Using rev-vdW-DF2 in Quantum ESPRESSO 7.5, we calculate the mean nearest-neighbour distance of 15 crystals of four elements one by one until a value of 2.8721 Å, within 0.0300 Å, is found. The mean atomic mass of each candidate is already known and is listed below.

```
candidate,structure,mean atomic mass (u)
NbMoSnSe6,P3m1,87
TaWTe2S2,Cm,114
WPbTe2S2,P3m1,118
WMoTe3S,Imm2,116
Re4Te5SeS2,P3m1,127
Pb4Te2SeS,Pm,149
GeBiSbSe4,R3m,103
NbWTe2S2,P-6m2,99
Ge2Sn3Se5S5,P3m1,70
TiTa2Sn2Se10,P3m1,96
Sn4Te2SeS,Pm,105
Mo2TeSeS2,P3m1,77
V2ReWS8,Pmm2,61
Ga3B3P2N4,P3m1,30
Al4In2SbN5,P3m1,44
```

Among crystals of four elements, a higher mean atomic mass mostly goes with a larger mean nearest-neighbour distance, according to earlier results. The search uses this trend.

1. We start with TiTa2Sn2Se10, which gives 2.6449 Å.
2. This is below the target, so a crystal with a higher mean atomic mass is next: WPbTe2S2, with 118 u. It gives 2.8572 Å.

With a result matching 2.8721 Å, this crystal is the one sought, identified after two runs.